Target transverse speed of sound: 1.734 km/s, within 0.100 km/s. Candidates: 12 crystals of three elements. Calculated one by one, r2SCAN+D4, the unnamed code.

Mean nearest-neighbour distance of the candidates, from earlier calculations:

```
candidate         mean nearest-neighbour distance (Å)
K4Br3Cl (Im-3m)                                  3.39
Rb4Br3Cl (Im-3m)                                 3.52
GaAlSb2 (R3m)                                    2.65
CaMg2As2 (P-3m1)                                 2.72
AlGaS3 (R3c)                                     2.37
Cu3AgBr4 (P-43m)                                 2.48
GaAlP2 (Pmn2_1)                                  2.36
GaAlAs2 (R3m)                                    2.45
Ga3InAs4 (P-43m)                                 2.48
NaInS2 (R-3m)                                    2.70
CsSe2O6 (Fd-3m)                                  1.98
CaMg2N2 (P-3m1)                                  2.21
```

We pick using a trend seen before in crystals of three elements. Those with a larger mean nearest-neighbour distance mostly have a lower transverse speed of sound. The trend is not assumed beyond crystals of three elements.

Run 1 is Ga3InAs4. Its transverse speed of sound comes out at 2.767 km/s. Over target, so larger mean nearest-neighbour distance next. Candidate CaMg2As2, mean nearest-neighbour distance 2.72 Å. Result: 3.480 km/s. Wrong direction with CaMg2As2, despite its mean nearest-neighbour distance. Keep searching. Over target, so larger mean nearest-neighbour distance next. Candidate K4Br3Cl, mean nearest-neighbour distance 3.39 Å. Result: 1.936 km/s. Linear estimate for mean nearest-neighbour distance: 3.48 Å. Rb4Br3Cl is closest among those left, with 3.52 Å. Value 1.704 km/s. This crystal is the one we wanted. Search done after four runs.